The question here is which pressure gives Os (hcp) a lattice parameter c of 4.328 Å, within 0.001 Å. We calculate the lattice parameter c with PBE, using VASP 6.6.1. For this question, the available settings are 0, 2, 4 and 6 GPa, and we cannot compute any values in between.

We begin with a run at 4 GPa, which gives 4.334 Å.
The current value is too high, and pressure usually shortens the lattice parameters. The next setting is therefore 6 GPa. It returns 4.328 Å.
The result falls within the tolerance, so no further run is needed.